Which of these 9 crystals that contain mercury has a minimum direct gap of 0.17 eV, within 0.04 eV? To find out, we calculate the minimum direct gap candidate by candidate, with PBE+D3(BJ) in GPAW. All structures had first been relaxed with PBEsol, and the calculations were then done on those structures.

The following table shows the mean atomic mass for all candidates, taken as known.

| candidate | structure | mean atomic mass (u) |
|---|---|---|
| Mg2HgTe3 | P3m1 | 105.3 |
| Zn6CdHgS8 | P3m1 | 60.1 |
| Cd2HgTe3 | P3m1 | 134.7 |
| CdHgSnSe4 | I-4 | 106.8 |
| Zn6BeHgS8 | P3m1 | 53.6 |
| MgZn6HgS8 | P3m1 | 54.6 |
| MgCd2HgTe4 | Cm | 120.0 |
| Ga2HgS4 | I-4 | 66.9 |
| Cd3HgTe4 | Cm | 131.0 |

In earlier results for crystals that contain mercury, crystals whose mean atomic mass is higher mostly have a minimum direct gap that is smaller. This gives us a reasonable order in which to try the candidates. The first candidate is Zn6CdHgS8, and its minimum direct gap comes out as 0.91 eV. Since the value is too high, the next candidate should have a higher mean atomic mass. We take CdHgSnSe4, with 106.8 u, which gives 0.44 eV. From a linear estimate based on the last two runs, the target should lie at a mean atomic mass near 133.6 u. The closest candidate left is Cd2HgTe3, with 134.7 u. Its result is 0.15 eV. This crystal is the one we were looking for, so the search ends here.